# Finding the strain along [110] under uniaxial stress that gives CaTi2PbO6 (P4mm) a desired uniaxial stress

To find out which strain along [110] under uniaxial stress gives CaTi2PbO6 (P4mm) a uniaxial stress of 6.2 GPa, within 0.6 GPa, we carry out a series of LDA calculations in CP2K 2026.2. Calculations are available only at the following settings: -2.4, -1.2, +1.2 and +2.4 %.

At +1.2 %, the first run gives 3.0 GPa. With the result too low, we can rely on a simple physical fact: more stretching needs more tensile stress. The setting that this suggests next is +2.4 %, and it gives 5.9 GPa. With that, the target is met within the tolerance, and the search ends.